## Looking through crystals that contain phosphorus for a given volume per atom

The task is to find, among 12 crystals that contain phosphorus, one with a volume per atom of 11.0 Å³ (within 0.6 Å³). Candidates are calculated one by one using r2SCAN in the unnamed code.

The mean atomic mass of each candidate is known in advance and listed here.

```
candidate     structure  mean atomic mass (u)
GaInSbP              Cm                  84.3
Ga3Sb2P            P3m1                  80.6
Ti2V2Si4As3P       I4mm                  47.1
GaNi7P2          I4/mmm                  54.3
MoP            P6_3/mmc                  63.5
Al5As4P              Cm                  46.6
Al4GaP7N12         P3m1                  23.4
AlGa3SbAsP2        Amm2                  61.8
Al3GaSbAs2P          Pm                  56.7
Al4GaP5             I-4                  33.3
InTlP2              R3m                  95.3
Al2Ga3P5           Imm2                  41.8
```

The choice is guided by earlier results for crystals that contain phosphorus. There, crystals with a higher mean atomic mass mostly had a larger volume per atom.

For InTlP2, the first candidate, the calculation gives 26.7 Å³. That is too high, so next is a crystal with a lower mean atomic mass. This is Al2Ga3P5, at 41.8 u, and it gives 20.4 Å³. The last result sits above the target. Next comes Al4GaP7N12, with its lower mean atomic mass of 23.4 u, and it gives 11.0 Å³. That matches 11.0 Å³ within the tolerance, so this is our crystal.